Among 8 crystals of three elements, one with an effective electron mass of 0.6 mₑ, within 0.1 mₑ, was sought by calculating candidates in sequence with VASP 6.6.1 and RPBE+D3. The crystal structures were relaxed beforehand with a different method, PBE+D3(BJ).

The band gap of each candidate is known from earlier calculations and is listed in the following table.

```
candidate         band gap (eV)
In2Cd2O5 (P-3m1)            0.5
LiBiCl4 (C2/m)              2.9
Si2Se3S (Cm)                1.8
HgIF (P-4m2)                0.7
SiGe2P3 (Cm)                0.3
ZnCdBr4 (C2/m)              3.0
HgIBr (P-4m2)               1.0
ZnCdCl4 (C2/m)              3.9
```

The choice was guided by earlier results for crystals of three elements, in which a larger band gap mostly came with a larger effective electron mass.

I began with LiBiCl4, which gave 0.8 mₑ. The value was too high. Si2Se3S has a smaller band gap (1.8 eV) and gave 0.7 mₑ. This crystal is the one that was sought, and the search ended after two runs.